Candidates: 14 crystals that contain aluminium. Wanted: a formation energy of −0.6968 eV/atom, allowing 0.0300 eV/atom. Each is calculated in turn with LDA in CP2K. The candidates and their mean nearest-neighbour distances, known from earlier runs:

```
candidate              mean nearest-neighbour distance (Å)
ScAlBN3 (P3m1)                                        1.75
Al2InSb2As (Cm)                                       2.55
AlSb (Cm)                                             2.80
Al2SbAs (R3m)                                         2.50
AlIn3S4 (I-42m)                                       2.50
Al2GaInP4 (Cm)                                        2.36
Al2NCl (Pmn2_1)                                       2.07
AlIn3P4 (Amm2)                                        2.44
Al2GaInP4 (I-42m)                                     2.37
Al2Ga3As3P2 (R3m)                                     2.39
Al6As3PN2 (P31m)                                      2.11
Al2Ga4As3N3 (P3m1)                                    2.08
Al6In2Te2Se3S3 (P3m1)                                 2.49
Al3Ga2InSb4P2 (C2)                                    2.52
```

In earlier results for crystals that contain aluminium, a higher formation energy was mostly found together with a larger mean nearest-neighbour distance. This steers the choice.

The first crystal calculated is Al2InSb2As, giving −0.2270 eV/atom. Result above target. Next candidate Al6As3PN2, whose mean nearest-neighbour distance of 2.11 Å is smaller. It gives −0.6769 eV/atom. This crystal meets the target of −0.6968 eV/atom. Search ended after two runs.